## Screening crystals that contain gallium for a chosen minimum direct gap

Among 10 crystals that contain gallium, one with a minimum direct gap of 1.68 eV, within 0.07 eV, is sought. Candidates are calculated one at a time with PBEsol in the unnamed code. The volume per atom of the candidates, taken from earlier calculations, is listed below.

```
candidate          volume per atom (Å³)
Ga2O3 (corundum)                   9.71
Ga2S3 (Cc)                        21.34
MgInGaO4 (R3m)                    11.67
Ga2Se3 (Cc)                       24.33
CdGa2Te4 (I-4)                    31.38
GaAs (Pm-3n)                      28.37
GaP (zinc blende)                 20.11
GaN (P4_2/mnm)                    11.91
GaN (P6_422)                      10.37
Ga2O3 (R-3m)                      11.78
```

In earlier results for crystals that contain gallium, volume per atom and minimum direct gap mostly move in opposite directions, a larger volume per atom coming with lower values of minimum direct gap. The next candidate is chosen accordingly.

The first candidate is GaP, with a minimum direct gap of 1.80 eV. The value is too high, so Ga2S3 is tried next for its larger volume per atom of 21.34 Å³. It gives 1.76 eV. This is above the target. A candidate with a larger volume per atom should help, and Ga2Se3 has one, at 24.33 Å³. Its result is 1.08 eV. For a target of 1.68 eV, the search rule and the results so far narrow the volume per atom to between 21.34 Å³ and 24.33 Å³. No untried candidate lies in this interval, so the search stops here. The closest result remains 1.76 eV, for Ga2S3.